From 11 crystals that contain molybdenum, a crystal is to be identified whose mean nearest-neighbour distance is 2.7254 Å, within 0.0200 Å. The mean nearest-neighbour distance is obtained one candidate at a time from MACE-MPA-0 calculations in MACE 0.3.16. For each candidate, the already known mean atomic mass is listed below.

```
candidate     structure  mean atomic mass (u)
TaMo3            P4/mmm                117.20
ZrMoCN              R3m                 53.30
TaCo8NiMo2         Pmm2                 75.25
HfMoGe2            Immm                104.92
Nb3Mo3C4           P4mm                 61.46
AgMo5              P2/m                 97.94
Hf2NbCr2MoN6       Amm2                 61.16
WMo7N8            P-6m2                 60.47
Li4Fe3MoP4         Amm2                 34.60
WMo3C4             Imm2                 64.97
MoSb            WC type                108.86
```

Among crystals that contain molybdenum, a higher mean atomic mass has in earlier results mostly gone with a larger mean nearest-neighbour distance, and the search is guided accordingly.

Starting with WMo3C4, the calculated mean nearest-neighbour distance is 2.1891 Å. Since the value is too low, a candidate with a higher mean atomic mass is chosen, namely MoSb (108.86 u). The calculation gives 2.7141 Å. As this agrees with the target value of 2.7254 Å within the tolerance, this crystal is the one sought.